# Biaxial strain in the (0001) plane as a route to a target minimum direct gap in AlSb (wurtzite)

The aim is to find the biaxial strain in the (0001) plane at which AlSb (wurtzite) has a minimum direct gap of 1.70 eV, within 0.02 eV. Each run is a G0W0@PBE calculation in VASP 6.6.1. Relaxation of the structures was done earlier, using LDA. The available settings are 0, +0.75, +1.5 and +2.25 %, and no others can be run.

Starting at +0.75 %, the calculation gives 1.59 eV.

That is too low. One run does not show which way to go, so a second run is made at 0 %. It gives 1.71 eV. That lies within the tolerance around the target of 1.70 eV. The search stops here.